At what biaxial strain in the (11-20) plane does the mean nearest-neighbour distance of Nb5Si3 (P6_3/mcm) reach 2.606 Å, to within 0.002 Å? Calculations with PET-MAD-S 1.6 in UPET 0.3.1 answer the question. The choice is limited, as the calculations can be carried out only at -3, -2, -1 and 0 %.

The opening run is made at -2 % and returns 2.577 Å. At this point the value is too low. It is well established that stretching a crystal usually moves its atoms apart, so -1 % is the sensible next step. It gives 2.592 Å.

Drawing a straight line through the two most recent results puts the target near -0.1 %. We run at 0 %, the closest setting on offer, and get 2.607 Å. Close enough to the target of 2.606 Å, that result ends the search.